**Finding the biaxial strain in the (001) plane at which HfSi2GeO8 (I-4m2) reaches a wanted minimum direct gap**

This search targets a minimum direct gap of 1.25 eV (within 0.01 eV) for HfSi2GeO8 (I-4m2), varying the biaxial strain in the (001) plane. All runs use PBE in the unnamed code. Runs can be performed at -1.6, -0.8, 0, +0.8 and +1.6 %, but not at any intermediate setting.

Starting at +1.6 %, we obtain 1.21 eV. Starting from an extreme setting, the first result came out too low. This leaves the settings on one side only, and the next run, with 0 %, yields 1.31 eV.

Drawing a straight line through the latest two points puts the target near +0.96 %. At +0.8 %, the closest setting, the result is 1.25 eV. The result falls within the tolerance, and no further runs are needed.